The task is to determine the biaxial strain in the (100) plane at which the density of CsPbBrCl2 (P4/mmm) reaches 4.64 g/cm³, within 0.01 g/cm³. This is addressed by calculations with PBEsol in GPAW. Only the following settings can be evaluated: -3, -2, -1 and 0 %.

The first run, at 0 %, gives 4.41 g/cm³. The value so far is too low. Since stretching a crystal usually lowers its density, the next run uses -1 %, which gives 4.49 g/cm³.

The linear estimate based on the last two runs is approximately -2.9 %. The closest setting that can be used is -3 %, and it yields 4.64 g/cm³. This meets the tolerance, and the search is complete after three runs.